# Finding a wanted minimum direct gap among single layers

I have 10 single layers to choose from and want one with a minimum direct gap of 1.17 eV, within 0.09 eV. The minimum direct gap is calculated with r2SCAN+rVV10 in VASP, candidate by candidate.

The following table lists the mean nearest-neighbour distance for every candidate, as known from earlier calculations.

| candidate | mean nearest-neighbour distance (Å) |
|---|---|
| Ge5Sn3Se4S4 | 2.4974 |
| Ga2SeS | 2.3942 |
| K2O | 2.6208 |
| In2SeS | 2.5833 |
| NbSn2BiO6 | 2.0650 |
| PdS2 | 2.1655 |
| PtTeSe | 2.5953 |
| Mo2SeS3 | 2.4209 |
| Al2SeS | 2.3766 |
| GeSb2Te4 | 2.9632 |

For single layers, earlier results suggest that the minimum direct gap is mostly smaller where the mean nearest-neighbour distance is larger. I let this guide the search.

The first candidate is NbSn2BiO6. Its minimum direct gap comes out as 3.11 eV. Too high, so the next candidate should have a larger mean nearest-neighbour distance. I pick PtTeSe, with 2.5953 Å, which gives 1.01 eV. A straight line through the last two results puts the target at a mean nearest-neighbour distance of about 2.5549 Å. Of the crystals left, In2SeS comes nearest, with 2.5833 Å, and it gives 2.24 eV. My three runs did not turn up the crystal I was after. Judging by the results and by the rule that steered the search, its mean nearest-neighbour distance ought to lie between 2.5833 Å and 2.5953 Å. I have no untried candidate there, so I stop. The best I found was PtTeSe, at 1.01 eV.